**Screening crystals that contain lead for a target formation energy**

Which of 16 crystals that contain lead has a formation energy of −0.47 eV/atom, within 0.10 eV/atom? The candidates are calculated one by one with PBE in the unnamed plane-wave code.

The table below lists the candidates together with their mean atomic masses, which are already known.

| candidate | mean atomic mass (u) |
|---|---|
| CuHgPb2O4 (P4/mmm) | 92.8 |
| Ni3SnPbS2 (R-3m) | 80.9 |
| Ge3Pb3Te5S (Pmmm) | 125.8 |
| Hg3Pb3Te5S (Pmmm) | 157.8 |
| Sn3PbO8 (Cmmm) | 57.6 |
| SrHf2PbO6 (I-42m) | 74.8 |
| TiCo6Si3Pb3 (P3m1) | 85.2 |
| Ba4ZrHfPb2O12 (P4/mmm) | 71.3 |
| La2PbO4 (Cmcm) | 78.4 |
| Hg2Pb2SeS3 (R3m) | 123.8 |
| GeSnPb6 (P-42m) | 179.3 |
| CdPbS2 (I4/mcm) | 95.9 |
| GePb3C2 (I-4m2) | 119.7 |
| TaPb2BiO6 (Amm2) | 90.0 |
| Au4SnPbP4 (Amm2) | 123.8 |
| Cd2PbP2 (P-4m2) | 98.8 |

In earlier results for crystals that contain lead, the mean atomic mass and the formation energy mostly rise together: a higher mean atomic mass goes with a higher formation energy. This is used to select candidates.

1. The search begins with TaPb2BiO6, which gives −1.68 eV/atom.
2. As the value falls short of the target, the next candidate is chosen with a higher mean atomic mass. This is Hg2Pb2SeS3 (123.8 u), which yields −0.25 eV/atom.
3. A straight line through the last two results puts the target at a mean atomic mass of about 118.6 u. Of the remaining candidates, GePb3C2 comes nearest (119.7 u), and it gives 1.14 eV/atom.
4. The value obtained for GePb3C2 departs from the target rather than approaching it. This shows that the mean atomic mass is not the only relevant factor, and further candidates are considered. Since the value is too high, a candidate with a lower mean atomic mass follows, namely CuHgPb2O4 with 92.8 u. The calculation gives −0.70 eV/atom.
5. A straight line through the last two results puts the target at a mean atomic mass of about 96.2 u. CdPbS2 comes nearest among those left, at 95.9 u. It gives −0.44 eV/atom.

The search is complete, since this crystal meets the target, −0.47 eV/atom.